Screening point defects in crystals that contain magnesium for a target substitution energy

Which of these 11 point defects in crystals that contain magnesium has a substitution energy of 2.0 eV, within 0.3 eV? The substitution energy is calculated with MACE-MPA-0 in MACE 0.3.16, one candidate at a time. Here are the candidates together with their change in volume per atom, as found in earlier calculations.

| candidate | crystal structure | defect | change in volume (%) |
|---|---|---|---|
| MgZn3Te4 | Pmm2 | Sb-doped, cell of 32 atoms | 2.39 |
| MgGa2O4 | Imma | In-doped, cell of 56 atoms | 1.49 |
| Mg2CdSe3 | Cc | I-doped, cell of 36 atoms | 1.13 |
| MgGeAs2 | I-42d | P-doped, cell of 32 atoms | −0.60 |
| Mg2As2O7 | C2/m | P-doped, cell of 33 atoms | −2.53 |
| Mg2PtSi | P6_3/mmc | Cu-doped, cell of 32 atoms | −0.25 |
| Mg2InAgTe4 | I-42m | Sc-doped, cell of 40 atoms | 0.04 |
| Mg3Zn2O5 | R-3m | Al-doped, cell of 40 atoms | 0.03 |
| MgSiN2 | Pna2_1 | Sb-doped, cell of 32 atoms | 4.23 |
| Mg2TaN3 | C2/m | Zr-doped, cell of 36 atoms | 1.66 |
| MgScGaO4 | R3m | Ag-doped, cell of 28 atoms | 2.19 |

As a guide, earlier results show that point defects in crystals that contain magnesium with a larger change in volume per atom mostly have a higher substitution energy.

A first calculation for Zr-doped Mg2TaN3 yields a substitution energy of 0.1 eV.

Since the result is below the target, a crystal with a larger change in volume per atom comes next. Sb-doped MgZn3Te4, at 2.39 %, gives 2.1 eV.

The result falls within the tolerance, so this crystal is the answer and no more candidates need checking.